# Searching crystals of space group R3m for a given minimum optical phonon frequency

Among 9 crystals of space group R3m, one is sought whose minimum optical phonon frequency is 91.31 cm⁻¹, within 4.00 cm⁻¹. Each candidate is calculated in turn, using PET-MAD-S 1.6 in UPET. The table below lists the bulk modulus of each candidate. These values come from earlier calculations.

```
candidate,bulk modulus (GPa)
InBSbN,88.40
CaSnNCl,30.40
In5Sb3AsP,48.17
TiWSiC,201.71
Ga4CdSb4Se,47.77
In5As4N,62.40
B4SbAs2P,133.51
GaIn4As3P2,60.73
HfWSiC,199.03
```

Earlier work on crystals of space group R3m gives a rule. A higher bulk modulus mostly means a higher minimum optical phonon frequency. The search follows this rule.

The first calculation is for GaIn4As3P2. Its minimum optical phonon frequency is 34.10 cm⁻¹.

The result is too low. The next candidate is InBSbN, with a higher bulk modulus of 88.40 GPa. It gives 82.36 cm⁻¹.

Since this is too low, B4SbAs2P is chosen next. Its bulk modulus, 133.51 GPa, is higher. It gives 93.06 cm⁻¹.

This crystal fits. Three runs were made in all.